At which biaxial strain in the (11-20) plane does the density of TiNbCo8W2 (P3m1) come to 11.295 g/cm³, within 0.020 g/cm³? This was determined from PBEsol calculations performed in VASP 6.6.1. Runs are available at 0, +0.75, +1.5 and +2.25 % and at no other settings.

At 0 %, the initial run gave a value of 11.524 g/cm³.

The value obtained so far was too high. Since stretching a crystal usually lowers its density, the next run used +1.5 %, which gave 11.309 g/cm³. The result is within the tolerance, and no further runs were needed. In total the search took two runs.